### How the biaxial strain in the (001) plane sets the volume per atom of Ta2VC3 (I4/mmm)

For Ta2VC3 (I4/mmm), we look for the biaxial strain in the (001) plane that brings the volume per atom to 10.444 Å³, allowing a tolerance of 0.020 Å³. Each run is an r2SCAN calculation in VASP 6.6.1. For this question, results are available only for -0.75, 0, +0.75 and +1.5 %.

A first run at 0 % gives a value of 10.579 Å³. We know that stretching a crystal usually gives it more volume. With the current value too high, this points to -0.75 % as the next setting, and the run there gives 10.455 Å³. Since this falls within the tolerance, the search ends after two runs.